A worked example: the band gap of Al4SbAsP2 (Pmm2) as a function of the strain along [100] under uniaxial stress

Using PBEsol in FLEUR, we will search for the strain along [100] under uniaxial stress at which the band gap of Al4SbAsP2 (Pmm2) comes to 0.602 eV, allowing a deviation of 0.008 eV. As a preparation step, all crystal structures were relaxed with PBE. For this question, the allowed settings are 0, +0.5, +1 and +1.5 %. A run at any other setting is not possible.

Our first try is at +0.5 %, and it gives 0.548 eV.

That is too low. With only one run, we do not yet know which way to go, so a second run is made at +1 %. It gives 0.603 eV.

That is within the tolerance of the target, so the search is finished.

To hit 0.602 eV exactly, interpolation between the runs points to a setting of about +0.991 %.